Which of these 11 crystals of space group P3m1 has a maximum zone-centre phonon frequency without LO shift of 255.66 cm⁻¹, within 10.00 cm⁻¹? I answered this with MACE-MPA-0 calculations in MACE 0.3.16, one candidate after another. Below is the mean nearest-neighbour distance of each candidate, taken from earlier calculations.

| candidate | mean nearest-neighbour distance (Å) |
|---|---|
| Co2CuW | 2.52 |
| ZrTiVN3 | 2.13 |
| MnSnSbN | 2.21 |
| Hf2Si3C5 | 1.97 |
| CoNi2Ru | 2.50 |
| Al2GaP3 | 2.38 |
| GaBSbAs | 2.34 |
| ZnCdTeSe | 2.60 |
| AlGaBi2 | 2.77 |
| Zn2HgSeS2 | 2.43 |
| ZrHfSnO6 | 2.21 |

For crystals of space group P3m1, earlier results suggest that the maximum zone-centre phonon frequency without LO shift is mostly lower when the mean nearest-neighbour distance is larger. I pick the next candidate with this in mind. The first run, on ZrTiVN3, gives 503.39 cm⁻¹. The result is too high. Next is Zn2HgSeS2, whose mean nearest-neighbour distance is larger at 2.43 Å, and it gives 296.38 cm⁻¹. The last two results define a straight line that reaches the target at a mean nearest-neighbour distance of about 2.49 Å. Of the candidates not yet calculated, CoNi2Ru (2.50 Å) is closest, and its result is 252.61 cm⁻¹. This is the crystal I was looking for.